Aim: to find the biaxial strain in the (010) plane at which the volume per atom of TiTaSi4 (F222) reaches 13.8 Å³, within 0.1 Å³. Method: r2SCAN calculations in VASP. No setting other than -2, -1, 0, +1 and +2 % can be used in the runs.

The first run is made at 0 % and gives 14.2 Å³. At this stage the result is too high, and stretching a crystal usually gives it more volume. Setting −1 % is therefore run next. It gives 14.0 Å³. Estimate (straight line through the last two runs): about −2.0 %. Next run at −2 %, nearest available. Result: 13.7 Å³. The result agrees with the target of 13.8 Å³ to within the tolerance, so the search is complete after three runs.